Using rev-vdW-DF2 in CP2K, we calculate the band gap of 10 crystals of three elements, one at a time, until we find one at 3.139 eV within 0.100 eV. The crystal structures had been relaxed beforehand with PBE. The following table gives the known mean atomic mass for every candidate.

```
candidate          mean atomic mass (u)
Al2Au3Pd3 (R-3m)                  120.5
ZrHf2C3 (Cmcm)                     80.7
CdPb2As2 (Cmc2_1)                 135.3
HfTi2N3 (Immm)                     52.7
K2PbAs2 (Ibam)                     87.0
BaClF (P4/nmm)                     63.9
Mg5ZnO6 (P2/m)                     23.6
Si3Ge3N8 (Cc)                      29.6
Al6SbP5 (Pmm2)                     36.5
Hf3CN2 (I4/mmm)                    95.9
```

Earlier results show that, for crystals of three elements, the band gap is mostly smaller where the mean atomic mass is higher. This is the rule we use to pick candidates. Starting with CdPb2As2, we find a band gap of 0.403 eV. The value lies below the target, so we turn to ZrHf2C3, whose mean atomic mass of 80.7 u is lower. It comes out at 0.000 eV. With ZrHf2C3 we ended up further from the target, contrary to the rule of thumb. Clearly mean atomic mass does not decide everything, and we continue. We are too low, which points to a crystal with a lower mean atomic mass. With 23.6 u, Mg5ZnO6 fits, and it gives 3.410 eV. A linear estimate from the last two results suggests a mean atomic mass of roughly 28.1 u. Si3Ge3N8, with 29.6 u, is the nearest candidate left, and its result is 3.135 eV. That makes this crystal the one we wanted, and the search is done.